### Finding the pressure at which Ti5Te4 (I4/m) reaches a target mean nearest-neighbour distance

At which pressure does the mean nearest-neighbour distance of Ti5Te4 (I4/m) reach 2.7522 Å, within 0.0007 Å? This question is answered by calculations with PBEsol in GPAW. Each run must use one of the following settings: 0, 0.5, 1 and 1.5 GPa.

The run at 0 GPa serves as a starting point and gives 2.7617 Å. Because the current value is too high and pressure usually brings the atoms closer together, the setting is moved accordingly. The run at 1 GPa gives 2.7517 Å.

With this value the target of 2.7522 Å is met within the tolerance, and the search is finished. If one interpolates between the runs, the value 2.7522 Å itself corresponds to a setting of about 0.950 GPa.